The aim is to find the pressure at which the mean nearest-neighbour distance of RuMo (WC type) equals 2.710 Å, within a tolerance of 0.001 Å. The calculations use r2SCAN in the unnamed code. The set of settings at which calculations were possible is limited to 0, 2.5, 5 and 7.5 GPa.

A first run is made at 0 GPa, giving 2.724 Å. At this stage the result is too high. It is known that pressure usually brings the atoms closer together, and the search therefore moves to 2.5 GPa. This setting gives 2.717 Å.

On a linear estimate from the last two points, the target should be reached at roughly 5.0 GPa. At 5 GPa, the nearest setting available, the calculation gives 2.710 Å. With this result inside the tolerance, the search is complete after three runs.

All of the calculations mentioned in the preceding paragraphs are summarised below in chronological order.

| pressure (GPa) | mean nearest-neighbour distance (Å) |
|---|---|
| 0 | 2.724 |
| 2.5 | 2.717 |
| 5 | 2.710 |